## A crystal of required effective electron mass, sought among crystals that contain cadmium

Which of 10 crystals that contain cadmium has an effective electron mass of 0.412 mₑ, within 0.009 mₑ? The effective electron mass is calculated for one candidate at a time with r2SCAN in GPAW 26.7.0. Values of the band gap from earlier calculations are given for each candidate in the table below.

```
candidate	structure	band gap (eV)
K2CdSiS4	I-42m	1.90
Cd4Pb2Se3S3	P3m1	1.58
ZnCd3Te3S	Amm2	0.44
CdF2	fluorite	3.77
Mg2Zn5CdO8	Cm	1.33
Cd3TeSe2	Cmc2_1	0.71
AlGa3Cd2Se8	C2	2.06
Mg4Cd4Te5Se3	Pm	1.65
ScAlCd4O7	P6_3/mmc	0.72
K4CdAsP	R3m	1.07
```

Among crystals that contain cadmium, a larger band gap has mostly gone with a larger effective electron mass in earlier results, and the choice is guided by this.

1. The search begins with ScAlCd4O7, which gives 0.244 mₑ.
2. The value lies below the target, so AlGa3Cd2Se8, whose band gap of 2.06 eV is larger, is calculated next, giving 0.176 mₑ.
3. With AlGa3Cd2Se8, the search moves away from the target despite the rule of thumb, indicating that more than the band gap matters. With the result below the target, CdF2 follows, having a band gap of 3.77 eV, which is larger. Its result is 0.409 mₑ.

As the value meets the target of 0.412 mₑ within the tolerance, the search ends with this crystal.